Selecting one of the crystals of space group P-4m2 by its maximum zone-centre phonon frequency without LO shift

Which of 8 crystals of space group P-4m2 has a maximum zone-centre phonon frequency without LO shift of 305 cm⁻¹, within 20 cm⁻¹? The maximum zone-centre phonon frequency without LO shift is calculated for one candidate at a time with PBEsol in VASP 6.6.1. The mean atomic mass of each candidate is already known:

| candidate | mean atomic mass (u) |
|---|---|
| ZrHfTi2O8 | 41.12 |
| Al6AsP5 | 32.64 |
| NaAgHgTe2 | 117.33 |
| CdPbS2 | 95.93 |
| Hf3SnO8 | 65.18 |
| ZrTiCo2Sb2 | 83.41 |
| Zn4TeS3 | 60.66 |
| In3AuAs2Se2 | 106.15 |

In earlier results on crystals of space group P-4m2, the maximum zone-centre phonon frequency without LO shift was mostly lower for those with a higher mean atomic mass. This trend guides the choice.

For Al6AsP5, the first candidate, the calculated maximum zone-centre phonon frequency without LO shift is 472 cm⁻¹.

This is too high, so the next candidate has a higher mean atomic mass: Zn4TeS3, at 60.66 u. It gives 314 cm⁻¹.

This crystal is the one that was looked for, so the search ends after two runs.